The aim here is to find the biaxial strain in the (001) plane at which Al2InAsP2 (I-4m2) attains a density of 3.793 g/cm³, to within 0.010 g/cm³. The density is computed with PET-OMAD-S in UPET. Calculations are available only at the following settings: -3, -1.5, 0, +1.5 and +3 %.

A first calculation at 0 % gives a value of 3.711 g/cm³. The current value is too low, and the physics offers a clear guide here: stretching a crystal usually lowers its density. Following this, the search turns to -3 %, where the value is 3.820 g/cm³. The runs at -3 % and 0 % enclose the target. A calculation at -1.5 %, between them, gives 3.763 g/cm³. No available setting meets the target of 3.793 g/cm³ within the tolerance. The results for the neighbouring settings -3 % and -1.5 % bracket it, but both miss. Of the two, -3 % comes closest, giving 3.820 g/cm³, and linear interpolation places the target at roughly -2.3 %.